Which of the crystals of space group Pm comes closest to the wanted effective electron mass

Which of 10 crystals of space group Pm has an effective electron mass of 0.986 mₑ, within 0.040 mₑ? To find out, we calculate the effective electron mass for one candidate after another with PBEsol in Quantum ESPRESSO 7.5.

From previous calculations we already know the band gap of each candidate. These values are listed here.

```json
[
  {"candidate": "Mg3Zn3W2N8", "band gap (eV)": 2.970},
  {"candidate": "ZnCd3Te4", "band gap (eV)": 0.693},
  {"candidate": "CaMg7O2F12", "band gap (eV)": 5.045},
  {"candidate": "ZnCd3S4", "band gap (eV)": 1.172},
  {"candidate": "YAl2Ga4InN8", "band gap (eV)": 1.452},
  {"candidate": "ZnCd3Se4", "band gap (eV)": 0.569},
  {"candidate": "ScAl4Ga2InO12", "band gap (eV)": 2.914},
  {"candidate": "YAlGa2P4", "band gap (eV)": 0.846},
  {"candidate": "ZnBe2CdO4", "band gap (eV)": 1.436},
  {"candidate": "NaLiSc2Hf4O12", "band gap (eV)": 4.072}
]
```

Earlier results for crystals of space group Pm show that those with a larger band gap mostly have a larger effective electron mass, and this guides which candidate to try next.

For ZnBe2CdO4, the first candidate, the calculation yields 0.313 mₑ.

Below target. The next choice is NaLiSc2Hf4O12, with a larger band gap of 4.072 eV. Its result is 1.617 mₑ.

The linear estimate from the last two results is a band gap of about 2.796 eV, so we take ScAl4Ga2InO12, whose band gap of 2.914 eV is nearest among those left. It gives 0.357 mₑ.

A straight line through the last two results puts the target at a band gap of about 3.492 eV. Of the remaining candidates, Mg3Zn3W2N8 comes nearest with 2.970 eV, and it gives 0.993 mₑ.

That matches the target of 0.986 mₑ closely enough, and this crystal is the one the search was after.